## TaNbCo6 (P-6m2): finding the right strain along [1-100] under uniaxial stress for a target mean nearest-neighbour distance

Task: tune the strain along [1-100] under uniaxial stress until TaNbCo6 (P-6m2) has a mean nearest-neighbour distance of 2.470 Å, within 0.001 Å. All runs are SevenNet-0 in SevenNet. The available settings are limited to 0, +1.2, +2.4 and +3.6 %, and the answer must be sought among these.

Starting point 0 %, result 2.484 Å.

Since the first run already used an extreme setting and its value was too high, the search can only move one way. +1.2 % is next and gives 2.478 Å.

A straight line through the last two runs hits the target at about +2.8 %. The nearest available setting is +2.4 %, which gives 2.474 Å.

Drawing a straight line through the last two points puts the target near +3.6 %. So next is +3.6 %: 2.470 Å.

That matches 2.470 Å within the tolerance. Search finished.